At what biaxial strain in the (100) plane does GaIn4As3P2 (Imm2) have a density of 4.850 g/cm³, to within 0.010 g/cm³? I find out with calculations in VASP 6.6.1, using PBE. I can only run calculations at the following settings: 0, +1, +2 and +3 %.

A first calculation at +3 % yields 4.782 g/cm³.

I next try +1 %, because the current value is too low and stretching a crystal usually lowers its density. The run gives 4.921 g/cm³.

The linear estimate through the last two points is +2.0 %. Taking the nearest available setting, +2 %, I obtain 4.852 g/cm³.

That meets the target: at +2 % the value is 4.852 g/cm³, after three runs in all.